# Finding the biaxial strain in the (001) plane that gives GaInAs2 (P-4m2) the right volume per atom

The question is which biaxial strain in the (001) plane gives GaInAs2 (P-4m2) a volume per atom of 26.718 Å³, within a tolerance of 0.008 Å³. Each step is a calculation with CHGNet 0.3.0, carried out in the chgnet package. Runs are available at -0.8, 0, +0.8 and +1.6 % and at no other settings.

A first calculation at 0 % yields 26.678 Å³.

So far the result is too low. Physics offers a guide here: stretching a crystal usually gives it more volume. Following that hint, the next run uses +0.8 % and yields 26.719 Å³.

At +0.8 %, with 26.719 Å³, the target is reached after two runs.